The target is a volume per atom of 24.262 Å³ for HfSe2 (CdI2 type), with a tolerance of 0.006 Å³. We vary the share of Hf replaced by Zr and compute each setting with PET-OMat-S+D3(BJ) in UPET. We restrict the calculations to the settings 0, 25, 50, 75 and 100 %, since the setup admits no others.

Starting at 50 %, we find 24.323 Å³. The result exceeds the target. We test 25 % to learn which way the value moves and get 24.294 Å³.

We keep the direction and extend it to 0 %. The result is 24.265 Å³. With this result inside the tolerance around the target of 24.262 Å³, the search concludes after three runs.

The following table records each run in the sequence in which it takes place.

| share replaced (%) | volume per atom (Å³) |
|---|---|
| 50 | 24.323 |
| 25 | 24.294 |
| 0 | 24.265 |